Among 12 crystals that contain nitrogen, we search for one with a maximum instantaneous d-shell moment of 1.94 μB, within 0.01 μB. Candidates are calculated one at a time with PBEsol+DMFT in w2dynamics. The crystal structures were relaxed beforehand with r2SCAN. The DMFT results are for the paramagnetic state at 600 K.

The maximum lasting d-shell moment of each candidate is known from earlier calculations:

```
candidate,max. lasting moment of a d shell (μB)
Ta2CrRuN2 (P4mm),1.1
ZrHfTiAlN (Amm2),0.1
Zr2NbN3 (P-3m1),0.1
VSb3N5 (Cm),0.0
HfTi2NbN4 (P4/mmm),0.1
HfTaVN3 (P-6),0.2
W3MoN4 (P-6m2),0.1
ZrMoN2 (P-6m2),0.1
TiMoN (Imma),0.1
Ta4Cr3RuN4 (I4mm),0.3
NbW2CN2 (Cm),0.0
Zr2TiTaN2 (Amm2),0.1
```

For crystals that contain nitrogen, earlier results show maximum lasting d-shell moments and maximum instantaneous d-shell moments rising together in most cases, and the choice of candidates follows this. We start with ZrMoN2, which gives 1.66 μB. To raise the result, Ta4Cr3RuN4 is chosen for its larger maximum lasting d-shell moment of 0.3 μB. It gives 1.94 μB. With the target of 1.94 μB met within tolerance, this crystal ends the search. In total, two runs were made.